Among 10 crystals of space group I-42d, one with a band gap of 1.0 eV, within 0.1 eV, is sought. Candidates are calculated one at a time with MS-PBEl in VASP 6.6.1.

The table lists the volume per atom for each candidate, taken from earlier calculations.

| candidate | volume per atom (Å³) |
|---|---|
| GaAgSe2 | 25.292 |
| CdSnAs2 | 28.866 |
| GaCuSe2 | 22.166 |
| GaAuSe2 | 24.744 |
| Hf2GeN4 | 12.732 |
| GaCuS2 | 18.923 |
| MgGeAs2 | 25.261 |
| LiGaSe2 | 24.058 |
| HfGe2N4 | 11.765 |
| AgInTe2 | 34.014 |

Earlier results for crystals of space group I-42d show that those with a larger volume per atom mostly have a smaller band gap, and this guides the choice. The first candidate is GaCuSe2, and its band gap comes out as 0.3 eV. The result is too low. Next is GaCuS2, whose volume per atom is smaller at 18.923 Å³, and it gives 1.0 eV. Its result matches the target of 1.0 eV within the tolerance, and the search stops after two runs.